### Reaching a chosen transverse speed of sound in GaSb (zinc blende) by adjusting share of Sb replaced by As

We want to find the share of Sb replaced by As at which GaSb (zinc blende) attains a transverse speed of sound of 2.61 km/s, to within 0.02 km/s. This is done with a series of calculations using PET-OMat-S in UPET. A run is possible at each of 0, 25, 50, 75 and 100 %, and these are the only settings we can use.

At 0 %, the initial run gives a value of 2.38 km/s.

An extreme setting was used for the first run, and the value it produced is too low. This leaves settings on one side only, and the natural next step is 50 %. That run gives 2.52 km/s.

From the last two points, a straight line hits the target at about 82 %. Running at 75 %, as close as the settings allow, yields 2.62 km/s.

This lies within the tolerance of the target, so the search ends here.

For reference, every run discussed so far is collected in the following table, in the order in which it was carried out.

```
share replaced (%),transverse speed of sound (km/s)
0,2.38
50,2.52
75,2.62
```